# Selecting among crystals of space group Pm that contain germanium by their minimum direct gap

The question addressed here is which of 11 crystals of space group Pm that contain germanium reaches a minimum direct gap of 0.631 eV, allowing a deviation of 0.030 eV. Candidates were calculated singly with rev-vdW-DF2 in VASP 6.6.1. The following table lists the mean nearest-neighbour distance of each candidate, taken from earlier calculations.

| candidate | mean nearest-neighbour distance (Å) |
|---|---|
| Ge8Te2Se5S | 2.58 |
| Ge3SnSe2S2 | 2.51 |
| Ge3PbTe4 | 2.84 |
| Ge2Pb2TeSe3 | 2.79 |
| Ge2Sn2TeS3 | 2.59 |
| Ge4Te3S | 2.72 |
| MgGeTe3 | 2.83 |
| Ge5Sn3Se4S4 | 2.54 |
| Ge3PbS4 | 2.48 |
| GeBiSbTe4 | 3.00 |
| Si3Ge | 2.37 |

For crystals of space group Pm that contain germanium, earlier results indicate that the minimum direct gap is mostly smaller where the mean nearest-neighbour distance is larger. The choice of candidates follows this tendency.

1. The search begins with Ge3PbTe4, which gives 0.564 eV.
2. The next candidate is Ge2Pb2TeSe3, selected for its smaller mean nearest-neighbour distance of 2.79 Å, since the previous value was too low. Its result is 0.580 eV.
3. Linear estimate from the last two points: target at a mean nearest-neighbour distance of about 2.63 Å. Closest remaining candidate: Ge2Sn2TeS3, at 2.59 Å. Result: 0.504 eV.
4. With Ge2Sn2TeS3, the result departed from the target despite the rule of thumb. Other factors besides the mean nearest-neighbour distance evidently play a part, and the search goes on. As the result falls short of the target, the search moves to a smaller mean nearest-neighbour distance. The next candidate, Ge3SnSe2S2 (2.51 Å), yields 1.008 eV.
5. Linear estimate from the last two results: a mean nearest-neighbour distance of about 2.57 Å. The closest remaining candidate is Ge8Te2Se5S, at 2.58 Å. It gives 0.636 eV.

Since the value is within the tolerance, this crystal is identified as the one sought, and no further candidates need to be examined.